We search 14 crystals of space group R3m for one with a minimum direct gap of 3.162 eV to within 0.200 eV, running revPBE calculations in SIESTA 5.4.2 one candidate at a time. The table below lists the mean nearest-neighbour distance for every candidate, taken from earlier calculations.

```
candidate    mean nearest-neighbour distance (Å)
SnPbTeS                                     3.05
LaCuNCl                                     2.09
ZrSi3O8                                     1.66
Si3GeO8                                     1.64
NaNbO3                                      2.05
LaCuSbCl                                    2.53
Zn5Te2Se2S                                  2.51
Al6GaP7                                     2.40
Al3Ga2As3P2                                 2.45
Cd5Te2Se2S                                  2.70
LaCuPCl                                     2.36
TiSi3O8                                     1.65
KNbO3                                       2.08
HfSi3O8                                     1.66
```

Earlier results give us a hint for crystals of space group R3m. Those whose mean nearest-neighbour distance is larger mostly have a minimum direct gap that is smaller, so we pick candidates with that in mind.

The search begins with Al6GaP7, which gives 2.212 eV.

Too low. We move to LaCuNCl, whose mean nearest-neighbour distance is smaller at 2.09 Å, and get 2.317 eV.

With the result below the target, the next choice is NaNbO3, which has a smaller mean nearest-neighbour distance of 2.05 Å. Its result is 3.276 eV.

That matches the target of 3.162 eV, so this is the crystal we were looking for, found after three runs.